Among 12 crystals of space group Cmmm, which one reaches a density of 4.871 g/cm³ within 0.200 g/cm³? The density is calculated for a single candidate at a time, using SevenNet-l3i5 in SevenNet 0.13.0.

The mean atomic mass of each candidate is already known and is listed below.

```
candidate    mean atomic mass (u)
AlWSe2S2                       72
AlCoCu2                        53
YNiRh4                         93
NbW                           138
LuGaB4                         48
Hf3PbSe8                      115
NbMo3                          95
Zr2TiSiO8                      32
HfTiTa2O8                      60
S                              32
LaNbO4                         49
HfTi2Pb3Se9                   107
```

For crystals of space group Cmmm, earlier results suggest that the density is mostly higher where the mean atomic mass is higher. We let this guide the search. For the first candidate, NbMo3, the calculation gives 9.637 g/cm³. The value is too high. Zr2TiSiO8 has a lower mean atomic mass, namely 32 u, so it comes next, giving 4.740 g/cm³. Its value matches the target of 4.871 g/cm³ within the tolerance, so this is the crystal the search was meant to find.